For TaAlGe2O6 (Fm-3m), we look for the pressure that brings the lattice parameter a to 7.603 Å, to within 0.005 Å, using PBEsol calculations in VASP. The available settings are limited to 0, 2, 4, 6 and 8 GPa.

First up is 6 GPa, giving 7.582 Å. 2 GPa comes next, because the value is too low and pressure usually shortens the lattice parameters. This run gives 7.629 Å. Drawing a straight line through the last two results puts the target near 4.2 GPa. We run the nearest available setting, 4 GPa, and get 7.605 Å. That falls within tolerance, which finishes the search in three runs.